The question is at which strain along [100] under uniaxial stress the minimum direct gap of WMo3O12 (Pm) reaches 2.526 eV, within 0.030 eV, and vdW-DF-C09 calculations in SIESTA are used to find it. These calculations start from structures that had already been relaxed with rVV10. The choice is restricted to -1, 0, +1 and +2 %, since those are the only settings at which runs can be made.

The search begins at 0 %, which gives 2.228 eV. That is lower than wanted. To find out in which direction to move, a second run was done at +2 %, with the result 2.529 eV. This is close enough to the target of 2.526 eV, and the search ends after two runs.